**Finding the biaxial strain in the (001) plane that gives Al7GaAs8 (P-4m2) a chosen minimum direct gap**

For Al7GaAs8 (P-4m2), the question is which biaxial strain in the (001) plane gives a minimum direct gap of 1.125 eV within 0.010 eV. It is answered with LDA calculations, run in SIESTA. Structural relaxation had been done earlier, with r2SCAN. Only the settings 0, +1, +2 and +3 % are available for runs.

The first run, at 0 %, gives 1.424 eV. The search began at the edge of the available settings, where the result came out too high. This leaves one direction open, and the run with +1 % gives 1.320 eV. A straight line through the last two runs reaches the target at about +2.9 %. The nearest available setting is +3 %, which gives 1.131 eV. This meets the target of 1.125 eV within the tolerance, and no further runs are needed.